**Finding the biaxial strain in the (0001) plane that gives Zr4Al3 (P6/mmm) the wanted in-plane stress**

We want the biaxial strain in the (0001) plane at which Zr4Al3 (P6/mmm) has an in-plane stress of −6.303 GPa, give or take 0.600 GPa. I used r2SCAN in VASP 6.6.1 to find it. The settings available to me are -2.4, -1.2, +1.2 and +2.4 %, and nothing in between.

Starting at −1.2 %, I got −3.040 GPa. Right now the value is too high. Since more stretching needs more tensile stress, I moved to −2.4 %. The value there is −6.225 GPa. That is within the tolerance, so the search stops here.